The task is to find, among 8 crystals of space group I-4m2 that contain selenium, one whose formation energy equals -0.51 eV/atom within 0.02 eV/atom. Calculations with PET-OMat-S+D3(BJ) in UPET are done one candidate at a time. The volume per atom of each candidate is known from earlier calculations. The values are listed below.

| candidate | volume per atom (Å³) |
|---|---|
| Cd3TeSe2 | 30.621 |
| Zn2HgTe2Se | 28.394 |
| Hg3Te2Se | 33.254 |
| Mg5TeSe4 | 27.197 |
| Hg5TeSe4 | 30.626 |
| Zn5TeSe4 | 23.741 |
| Cd5TeSe4 | 29.843 |
| MgZn2Te2Se | 27.749 |

Earlier results suggest a rule that holds for crystals of space group I-4m2 that contain selenium. Where the volume per atom is larger, the formation energy is mostly higher as well. We follow this rule in choosing candidates.

The search starts with Cd3TeSe2, which gives -0.48 eV/atom. The result lies above the target. We therefore turn to a crystal with a smaller volume per atom: Cd5TeSe4, at 29.843 Å³. Its value is -0.51 eV/atom. The result matches the target of -0.51 eV/atom. This crystal is the one sought.